Calculations with PBEsol in GPAW locate the biaxial strain in the (001) plane at which the mean nearest-neighbour distance of TaNbP2 (Pc) comes to 2.5073 Å, accepting a deviation of 0.0010 Å. We compute this quantity only at -2, -1, 0, +1 and +2 %.

We start at −2 % and obtain 2.4940 Å. So far the value is too low. The known trend that stretching a crystal usually moves its atoms apart points toward −1 %, and the run there produces 2.5071 Å. With this value inside the tolerance around the target of 2.5073 Å, the search concludes.